# Matching a set minimum direct gap among crystals that contain sulfur

Target: a minimum direct gap of 3.525 eV, within 0.060 eV, among 14 crystals that contain sulfur. Calculations run one candidate at a time, with HSE06@PBE in GPAW 26.7.0. Relaxation was done separately, with PBE, ahead of these calculations. The table gives the mean atomic mass of each candidate, known in advance.

| candidate | mean atomic mass (u) |
|---|---|
| CdS (wurtzite) | 72 |
| Mg8SeS7 (P3m1) | 31 |
| HfS2 (Fd-3m) | 81 |
| Zn3Cd3TeSe3S2 (P31m) | 80 |
| RbK5S6 (Amm2) | 39 |
| Na4SnS4 (P-42_1c) | 38 |
| NaBiS2 (Fdd2) | 74 |
| NaBiS2 (R-3m) | 74 |
| CaCdHg6S8 (P-42m) | 101 |
| ZnPbS2 (R3m) | 84 |
| Cd3PbSe2S2 (Pm) | 96 |
| Ge4Se5S3 (C2) | 65 |
| AgGaS2 (R3m) | 60 |
| Be4CdTe4S (Imm2) | 69 |

For crystals that contain sulfur, earlier calculations found a smaller minimum direct gap mostly where the mean atomic mass is higher. The next candidate is picked on that basis.

1. First candidate: NaBiS2 (R-3m), with a minimum direct gap of 2.236 eV.
2. Since the value is too low, RbK5S6 is tried next for its lower mean atomic mass of 39 u. It gives 2.817 eV.
3. That is below the target, so the next candidate should have a lower mean atomic mass: Mg8SeS7, whose mean atomic mass is 31 u. It gives 3.526 eV.

The search ends here, with this crystal as the answer.